# Finding the biaxial strain in the (001) plane that gives MgGa2Se2S2 (C2) a target minimum direct gap

The aim is to find the biaxial strain in the (001) plane at which MgGa2Se2S2 (C2) has a minimum direct gap of 2.12 eV, to within 0.01 eV. Calculations use PBEsol in GPAW. Runs are possible only at 0, +0.75, +1.5 and +2.25 %.

First run: 0 %, giving 2.24 eV. The search started at an end of the range. That result is too high. The remaining settings all lie on one side. We run +1.5 % next and obtain 2.18 eV. That moved toward the target but fell short. At +2.25 %, further on, the result is 2.12 eV. That is close enough to 2.12 eV. No further runs are needed.